Which pressure brings the volume per atom of HgSe (rock salt) to 22.85 Å³, within 0.07 Å³? The answer is sought with PBEsol in SIESTA. Calculations are available only at the following settings: 0, 1.5, 3, 4.5 and 6 GPa.

The search begins at 6 GPa, with a result of 21.44 Å³. So far the result is too low. It is known that pressure lowers the volume per atom. The search therefore continues with 3 GPa and obtains 22.05 Å³. The last two runs, joined by a straight line, point to about −0.9 GPa. The run at 0 GPa, the nearest setting, gives 22.81 Å³. Here the result meets the tolerance, and the search ends.

For reference, the runs are repeated below in the sequence in which they were performed.

```
pressure (GPa)  volume per atom (Å³)
6                              21.44
3                              22.05
0                              22.81
```